Looking through crystals of space group Cm that contain sulfur for a set value of band gap

Using PBE+D3(BJ) in Quantum ESPRESSO, we go through 12 crystals of space group Cm that contain sulfur one at a time, looking for a band gap of 0.175 eV within 0.040 eV.

The table below gives the mean atomic mass of each candidate, which is known beforehand.

```
candidate,mean atomic mass (u)
Sn4SeS7,64.9
In4Te2SeS,103.2
GaInSeS,73.9
AlGa2InS6,47.4
Al3Ga2InSe4S2,59.6
AlGa2In3Se4S2,74.2
As4Se3S3,63.3
Sb4Te3S3,96.6
Sn5Se7S3,82.8
Sb4SeS5,72.6
AlInS3,47.6
AlGaInSe2S,66.9
```

Earlier results give a guide for crystals of space group Cm that contain sulfur: when the mean atomic mass is higher, the band gap is mostly smaller.

First up is GaInSeS, with a band gap of 1.047 eV. Above the target, so we choose In4Te2SeS, whose mean atomic mass of 103.2 u is higher, and obtain 0.184 eV. That is within the tolerance, so the search is over.